**Selecting one of the crystals of three elements by its band gap**

The question here is which of 10 crystals of three elements has a band gap of 0.720 eV, to within 0.060 eV. I calculated the band gap of the candidates one after another with LDA, using GPAW. All calculations start from structures that I relaxed previously with PBE.

The candidates and their known mean atomic masses are shown in the table below.

| candidate | structure | mean atomic mass (u) |
|---|---|---|
| InBiN2 | R-3m | 88 |
| Si2GeN4 | I-42d | 26 |
| Ga4Te5S | P1 | 95 |
| ZnSnF6 | Pm | 37 |
| WGeO5 | I4mm | 48 |
| HgIrO3 | Cmcm | 88 |
| Li2InPb | P4/mmm | 84 |
| B4Sb3As | P-4m2 | 60 |
| Fe2SeS | C222 | 56 |
| Ti3GeO8 | P2/m | 29 |

Among crystals of three elements, a higher mean atomic mass has in earlier calculations mostly gone together with a smaller band gap, and I relied on this to choose the next candidate.

1. I began with ZnSnF6 and found a band gap of 1.294 eV.
2. This is too high, so I turned to a crystal with a higher mean atomic mass: WGeO5, whose mean atomic mass is 48 u. It gave 1.556 eV.
3. The calculation for WGeO5 departs from the rule of thumb, moving away from the target. Other factors besides the mean atomic mass evidently play a role. I proceeded with the search. With the result too high, I selected B4Sb3As, which has a higher mean atomic mass of 60 u. It yielded 0.725 eV.

With this result inside the tolerance, I identified this crystal as the one sought.